Which of 11 nitrogen-doped crystals has a substitution energy of 4.408 eV, within 0.200 eV? The substitution energy is calculated for one candidate at a time, with MACE-MPA-0 in MACE. Earlier calculations give the change in volume per atom of each candidate. The table below lists them.

<table>
<tr><th>candidate</th><th>crystal structure</th><th>defect</th><th>change in volume (%)</th></tr>
<tr><td>Si3Ge</td><td>R-3m</td><td>N-doped, cell of 32 atoms</td><td>-3.70</td></tr>
<tr><td>Zr3O</td><td>R-3c</td><td>N-doped, cell of 32 atoms</td><td>-0.31</td></tr>
<tr><td>SiC</td><td>P6_3mc</td><td>N-doped, cell of 32 atoms</td><td>-0.68</td></tr>
<tr><td>TiO2</td><td>Pbcn</td><td>N-doped, cell of 24 atoms</td><td>0.57</td></tr>
<tr><td>KTaO3</td><td>cubic perovskite</td><td>N-doped, cell of 40 atoms</td><td>0.45</td></tr>
<tr><td>TiSiC2</td><td>P6_3mc</td><td>N-doped, cell of 32 atoms</td><td>-0.98</td></tr>
<tr><td>La2MgHfO6</td><td>P2_1/c</td><td>N-doped, cell of 40 atoms</td><td>0.44</td></tr>
<tr><td>RuO2</td><td>P4_2/mnm</td><td>N-doped, cell of 24 atoms</td><td>0.01</td></tr>
<tr><td>HfGeO4</td><td>I4_1/a</td><td>N-doped, cell of 24 atoms</td><td>0.73</td></tr>
<tr><td>NbVC2</td><td>P-6m2</td><td>N-doped, cell of 36 atoms</td><td>-0.34</td></tr>
<tr><td>Sr2TiRuO6</td><td>P4/mmm</td><td>N-doped, cell of 40 atoms</td><td>0.10</td></tr>
</table>

For nitrogen-doped crystals, earlier results link a larger change in volume per atom with a higher substitution energy in most cases. The choice of the next candidate followed this rule.

1. First, N-doped NbVC2 is tried. It gives a substitution energy of -1.240 eV.
2. The result is too low. The next crystal, N-doped HfGeO4, has a larger change in volume per atom of 0.73 %. It yields 4.811 eV.
3. A linear estimate from the last two results gives a change in volume per atom of about 0.66 %. The closest remaining crystal is N-doped TiO2, at 0.57 %. Its result is 4.361 eV.

This is the crystal that was looked for. No further crystals were checked.